The volume per atom of VC (rock salt) is to be brought to 9.153 Å³, within 0.020 Å³, by choosing the biaxial strain in the (001) plane. The calculations use VASP with r2SCAN. Calculations can be done at -1.6, -0.8, 0, +0.8 and +1.6 % and at no other setting.

Starting at 0 %, the result is 8.925 Å³. It is known that stretching a crystal usually gives it more volume. With the current value too low, the search continues at +1.6 %, which yields 9.147 Å³. With this value the target of 9.153 Å³ is met, and no further run is needed.